We sought the biaxial strain in the (0001) plane at which the electronic permittivity of Al2AsP (R3m) reaches 8.98, within 0.02. The electronic permittivity was calculated with PBEsol in VASP. Only 0, +1.2, +2.4 and +3.6 % are available as settings for the runs.

At 0 %, the result is 8.90.

The result of the first run was too low. That run used a setting at the end of the range, so only one side was left to search. With +1.2 %, the value was 8.97.

This is within the tolerance, and the search ends.